The search asks which of 11 crystals of space group Cm has a shear modulus of 41.3 GPa, within 6.0 GPa. The shear modulus is calculated with PET-MAD-S 1.6 in UPET, one candidate at a time.

Earlier calculations give the mean nearest-neighbour distance of each candidate, and these values are listed in the following table.

```
candidate      mean nearest-neighbour distance (Å)
Ta3VB4                                        2.11
Al3In2Sb2As3                                  2.55
Zr3HfTiN5                                     2.22
AlInP2                                        2.42
WMoSi3Ge                                      2.59
Al3B5As8                                      2.07
YGa2N3                                        1.99
Hg4Se3S                                       2.63
Sn2Pb4TeSe2S3                                 2.86
Ge3Sn2                                        2.54
Zn3HgTe3Se                                    2.59
```

Earlier results for crystals of space group Cm show that those with a larger mean nearest-neighbour distance mostly have a lower shear modulus, and this guided the choice of candidates.

For Al3In2Sb2As3, the first crystal tried, the result is 28.4 GPa. Being below the target, this calls for a smaller mean nearest-neighbour distance. The next candidate is therefore Ge3Sn2, whose mean nearest-neighbour distance of 2.54 Å leads to 28.1 GPa. Contrary to the rule of thumb, Ge3Sn2 took the value further from the target. The mean nearest-neighbour distance evidently does not decide the outcome by itself, and the search goes on. To bring the value up, the search turns to AlInP2, which has a smaller mean nearest-neighbour distance of 2.42 Å. Its result is 37.7 GPa. That result matches the target of 41.3 GPa, so this crystal is the one that was sought.